# Selecting from crystals that contain silicon by volume per atom

This record asks which of 9 crystals that contain silicon has a volume per atom of 17.1 Å³, to within 0.5 Å³. The volume per atom is calculated for one candidate at a time with WC in GPAW.

The mean atomic mass of each candidate is already known and is listed below.

```
candidate	mean atomic mass (u)
SiC (wurtzite)	20.05
ZrCo6Si5Ge (P6mm)	50.61
ZrSi2O6 (C2)	27.04
Si7Pb (Amm2)	50.47
TiMoSi (half-Heusler)	57.30
CoSi (P2_13)	43.51
Si3Ge (P3m1)	39.22
BaSi2 (P4_332)	64.50
Fe6SiGeB (P-6)	49.62
```

For crystals that contain silicon, earlier results link a higher mean atomic mass to a larger volume per atom in most cases, so candidates were chosen with this in mind.

Starting with ZrCo6Si5Ge, the calculated volume per atom is 12.0 Å³. The value is below the target, so BaSi2 is chosen for its higher mean atomic mass of 64.50 u. Its result is 24.9 Å³. Draw a straight line through the last two results. It reaches the target near a mean atomic mass of 56.10 u. The closest remaining candidate is TiMoSi (57.30 u), and it gives 17.3 Å³. That matches 17.1 Å³ closely enough, so the search stops after three runs.